This example searches 13 crystals of three elements for a formation energy of -1.79 eV/atom, within 0.10 eV/atom. Using VASP 6.6.1 with r2SCAN-L, we calculate the candidates one by one. For each candidate, the mean nearest-neighbour distance is known from earlier calculations:

| candidate | mean nearest-neighbour distance (Å) |
|---|---|
| VMoN2 (P312) | 2.10 |
| Sc3AlCu2 (P4/mmm) | 2.81 |
| TiCu4Ag (F-43m) | 2.56 |
| Sc2CdO4 (R3m) | 2.09 |
| Lu2CuO4 (I4/mmm) | 2.08 |
| Al3Ni2Rh (P4/mmm) | 2.51 |
| Ca2MgSe3 (Cc) | 2.65 |
| CaCuO2 (P4/mmm) | 2.07 |
| TaWMo4 (Cmmm) | 2.75 |
| Hf3TiN4 (Pmmm) | 2.22 |
| W3Mo2C5 (P-6m2) | 2.21 |
| HfTi2N (Cmmm) | 2.11 |
| CaSnF6 (Fm-3m) | 2.01 |

In earlier results for crystals of three elements, the mean nearest-neighbour distance and the formation energy have mostly risen together, so that a larger mean nearest-neighbour distance usually means a higher formation energy. We follow this pattern when choosing the next candidate.

For the first candidate, Sc3AlCu2, the formation energy is -0.35 eV/atom. This is too high, so a crystal with a smaller mean nearest-neighbour distance comes next: Al3Ni2Rh, with 2.51 Å. It gives -0.79 eV/atom. This is above the target. A smaller mean nearest-neighbour distance should help. Hf3TiN4 has a mean nearest-neighbour distance of 2.22 Å, and its result is -1.86 eV/atom. This matches the target within the tolerance, so this crystal is the one we were looking for.